Tuning the lattice parameter a of Bi2Sb2Se3S3 (R3m) by pressure

For Bi2Sb2Se3S3 (R3m), we seek the pressure at which the lattice parameter a equals 3.96 Å within 0.01 Å, using PBE+D3(BJ) calculations in VASP. For reference, the available settings are 0, 1, 2, 3 and 4 GPa, and no others.

A first run is made at 1 GPa. The result is 4.00 Å.

A value that is too high calls for a change of setting, and pressure usually shortens the lattice parameters. The next choice is 3 GPa, with a result of 3.96 Å.

With this, the target of 3.96 Å is reached within the tolerance, and no further runs are needed.